A wanted basal-plane lattice thermal conductivity at 300 K and where to find it among crystals that contain oxygen

We now ask which of 11 crystals that contain oxygen has a basal-plane lattice thermal conductivity at 300 K of 40 W/(m K), within 2 W/(m K), calculating the basal-plane lattice thermal conductivity at 300 K for one candidate at a time with PET-OMAD-S in UPET. To steer the search we use the mean atomic mass, which is already known for every candidate, as shown in the table below.

```
candidate,structure,mean atomic mass (u)
CaAs2O6,P-31m,31.8
Ga2O3,R-3c,37.5
BaTiO3,R3m,46.6
SiO2,P3_221,20.0
NaCoO2,R-3m,28.5
ZnCdO2,P3m1,52.4
LiCoO2,R-3m,24.5
CaSnB2O6,R-3,27.6
SiO2,rutile,20.0
BNO4,I-4,14.8
YVO4,I4_1/a,34.0
```

Among crystals that contain oxygen, a higher mean atomic mass has mostly gone together with a lower basal-plane lattice thermal conductivity at 300 K in earlier results. We use this trend to decide which candidate to try next.

Beginning with ZnCdO2, we find a basal-plane lattice thermal conductivity at 300 K of 5 W/(m K). As the last result is too low, we pick Ga2O3, whose mean atomic mass of 37.5 u is lower, and find 13 W/(m K). To raise the result, a candidate with a lower mean atomic mass is selected: LiCoO2 (24.5 u), giving 38 W/(m K). Since this is within the tolerance of the target, this crystal is the one we were looking for.